## A search of crystals of three elements for a given band gap

The search covers 11 crystals of three elements for a band gap of 1.061 eV ± 0.070 eV. Each candidate is calculated separately with PW91 in GPAW. The calculations used structures previously relaxed with PBE.

The candidates, with their known mean atomic mass:

| candidate | mean atomic mass (u) |
|---|---|
| Ta2NbP3 (P-6) | 91.29 |
| SiGe3O8 (Cc) | 31.16 |
| MgZnO2 (P3m1) | 30.42 |
| Hf2HgN2 (P4mm) | 117.12 |
| Bi2SeO2 (I4/mmm) | 105.79 |
| Li4IN (R-3m) | 28.11 |
| AuPdPt2 (Pmm2) | 173.39 |
| In2BiP (R3m) | 117.40 |
| Zn2SeS (P-4m2) | 60.45 |
| Ca3PbF8 (Cmmm) | 39.95 |
| AgAuF4 (I4/mcm) | 63.47 |

Earlier results for crystals of three elements show that those with a higher mean atomic mass mostly have a smaller band gap. This guides the choice of the next candidate.

Ta2NbP3 is calculated first and gives 0.000 eV.

To raise the value, Zn2SeS (mean atomic mass 60.45 u, so lower) is tried: 1.462 eV.

A straight-line estimate gives a mean atomic mass of about 68.91 u. Of the remaining candidates, AgAuF4 at 63.47 u is nearest. Result: 1.055 eV.

This is close enough to 1.061 eV. The crystal sought has been found after three runs.